Screening crystals that contain platinum by Fermi velocity

Out of 12 crystals that contain platinum, we look for one with a Fermi velocity of 6.972 ×10⁵ m/s, within 0.100 ×10⁵ m/s, and compute the Fermi velocity one candidate at a time with PBE+D3(BJ) in VASP. From earlier calculations we already have the volume per atom of each candidate, and we put them in a table.

```
candidate	volume per atom (Å³)
Pt2TeS (R3m)	19.55
PtTe (NiAs type)	21.48
PtSn2 (I4/mmm)	21.50
NiPtSe2 (R3m)	17.70
NiPtTe2 (R3m)	20.69
PtPI (P3m1)	21.08
PtPb2 (I4/mmm)	24.14
PtTe (rock salt)	20.95
PtAs2 (I4/mmm)	17.41
PtTeS (P3m1)	20.11
NiPtS2 (R3m)	15.77
PtSb2 (I4/mmm)	21.78
```

Earlier results for crystals that contain platinum show that those with a larger volume per atom mostly have a higher Fermi velocity. We use that to pick which candidate to try.

We try NiPtS2 first and find 4.988 ×10⁵ m/s. Since we're below the target, we try NiPtSe2, with its larger volume per atom of 17.70 Å³. It gives 5.767 ×10⁵ m/s. A straight line through the last two results aims at a volume per atom near 20.69 Å³. So we run NiPtTe2, whose volume per atom of 20.69 Å³ is the closest left, and get 6.995 ×10⁵ m/s. Here we find it: this is the crystal we are after.